Finding a crystal of chosen bulk modulus among crystals of 5 elements

Target: a bulk modulus of 49.79 GPa, within 8.00 GPa, among 11 crystals of 5 elements. Each candidate is calculated in turn using PET-MAD-S 1.6 in UPET. The mean nearest-neighbour distance of each candidate, from earlier calculations, is listed below.

```
candidate             mean nearest-neighbour distance (Å)
Al2GaIn3Sb3As3 (Cm)                                 2.611
ScZr2HfCu4Si8 (I4mm)                                2.532
KPbIBrCl (Pmmm)                                     3.158
AlGa7SbAs5P2 (Pm)                                   2.428
AlGaIn2Sb2As2 (Pmm2)                                2.583
CsRbInAgI6 (F-43m)                                  3.191
Zr2Ti2NbWN6 (P3m1)                                  2.179
Li2HgSiTeSe3 (Cm)                                   2.425
HfWSiGeO8 (P-1)                                     1.842
ZnCu2SnSe2S2 (Fmm2)                                 2.355
Al3Ga2InP5N (Cm)                                    2.230
```

For crystals of 5 elements, earlier data link a larger mean nearest-neighbour distance to a lower bulk modulus in most cases, and this steers the selection.

The first candidate is CsRbInAgI6, with a bulk modulus of 23.26 GPa. As the value is below the target, KPbIBrCl is chosen next for its smaller mean nearest-neighbour distance of 3.158 Å. It yields 19.77 GPa. Against the rule of thumb, KPbIBrCl lands further from the target. The mean nearest-neighbour distance alone does not decide the outcome, and the search goes on. As the value is below the target, Al2GaIn3Sb3As3 is chosen next for its smaller mean nearest-neighbour distance of 2.611 Å. It yields 51.44 GPa. That matches the target of 49.79 GPa within the tolerance, so this is the crystal looked for, found after three runs.